For a set of 8 crystals of space group P4/m, a candidate with an electronic permittivity of 4.95, within 0.05, was sought. The calculations were performed with VASP and PBEsol, one candidate at a time. Below, the band gap known from earlier calculations is tabulated for each of the candidates.

```json
[
  {"candidate": "Sr2HfSnO6", "band gap (eV)": 3.51},
  {"candidate": "Sr4Zr2HfTiO12", "band gap (eV)": 2.77},
  {"candidate": "Sr2ZrHfO6", "band gap (eV)": 3.40},
  {"candidate": "Li2ZrWO6", "band gap (eV)": 2.11},
  {"candidate": "Na2TaNbO6", "band gap (eV)": 1.92},
  {"candidate": "Sr4ZrHf2TiO12", "band gap (eV)": 2.78},
  {"candidate": "Sr2ZrTiO6", "band gap (eV)": 2.33},
  {"candidate": "Cs4IClF2", "band gap (eV)": 3.19}
]
```

Candidates were selected with the help of earlier results for crystals of space group P4/m, which show that a larger band gap mostly coincides with a lower electronic permittivity.

A value of 5.42 was obtained for the first candidate, Sr2ZrTiO6. This result is too high, so a crystal with a larger band gap was chosen next: Sr4Zr2HfTiO12, whose band gap is 2.77 eV. It gave 4.96. Agreement within the tolerance was thereby obtained, and the search among the crystals was ended after two runs.